Calculations with LAK, run in VASP, are used to locate the biaxial strain in the (100) plane at which the density of K2GeSnCl6 (Pm) comes to 2.662 g/cm³, with a tolerance of 0.005 g/cm³. Calculations are available at -1.5, -0.75, 0, +0.75 and +1.5 % and at no other settings.

A first calculation is made at 0 % and returns 2.687 g/cm³. The value so far is too high. Since stretching a crystal usually lowers its density, the next setting is +0.75 %, which gives 2.660 g/cm³. The target of 2.662 g/cm³ is thereby met within the tolerance, after two runs in all.